The task is to find, among 13 crystals that contain carbon, a crystal with a transverse speed of sound of 5.23 km/s, within 0.07 km/s. Each candidate is calculated in turn with PET-OMat-S in UPET 0.3.1. Below, each candidate is listed with its mean atomic mass, which we already know.

| candidate | mean atomic mass (u) |
|---|---|
| Si2GeC (P-4m2) | 35.2 |
| Ni3AgC (Pm-3m) | 59.2 |
| Hf2SiC3 (Cm) | 70.2 |
| Si4GeSn2C5 (Pm) | 40.2 |
| ZnSiCS (R3m) | 34.4 |
| Hf3V2CN4 (R-3m) | 70.5 |
| Nb3CN2 (Amm2) | 53.1 |
| CrMoTe2C2 (P2/m) | 71.2 |
| Ti4AlSiC2 (P-6m2) | 33.8 |
| Ta5VC3N3 (Imm2) | 86.1 |
| Zr2VCN2 (P3m1) | 45.6 |
| Ge7C (P-43m) | 65.1 |
| Nb5CN4 (R-3m) | 53.3 |

We let earlier results for crystals that contain carbon guide the choice. In those, the ones with a higher mean atomic mass mostly have a lower transverse speed of sound.

The first candidate is Ge7C, with a transverse speed of sound of 2.83 km/s. That is too low, so the next candidate should have a lower mean atomic mass: Ti4AlSiC2, with 33.8 u. It gives 5.21 km/s. That meets the target of 5.23 km/s, and this crystal is the one we were after.